The task is to find, among 12 crystals that contain chromium, one whose maximum atomic spin moment equals 2.66 μB within 0.07 μB. Each candidate is calculated in turn with GPAW at the PBE level.

Values of the volume per atom are available for all candidates from earlier calculations. They are set out in the following table.

| candidate | structure | volume per atom (Å³) |
|---|---|---|
| Cr2HgS4 | spinel | 19.7 |
| LiCrAsBr | P3m1 | 19.5 |
| CrFeBP | Pmn2_1 | 9.9 |
| KCrSe2 | R-3m | 23.8 |
| NbCrSiC | P4/mmm | 13.0 |
| CrSb2 | I4/mcm | 20.4 |
| CrFeAs2 | P-3m1 | 15.0 |
| K2MgCrF6 | I4/mmm | 14.4 |
| CrWSiN | Pmm2 | 11.9 |
| K3CrF7 | P4/mbm | 16.5 |
| LiCrAsCl | P3m1 | 18.1 |
| ZrCrAgS4 | P2/m | 20.7 |

Earlier results for crystals that contain chromium show that a larger volume per atom mostly goes with a larger maximum atomic spin moment. This is used to guide the choice of candidates. For KCrSe2, the first candidate, a maximum atomic spin moment of 2.85 μB is calculated. As the value lies above the target, CrSb2 is selected, having a smaller volume per atom of 20.4 Å³. It gives 2.08 μB. Since the result is too low, a larger volume per atom is required. The candidate ZrCrAgS4 (20.7 Å³) gives 2.66 μB. This is the crystal that was sought, and the search ends after three runs.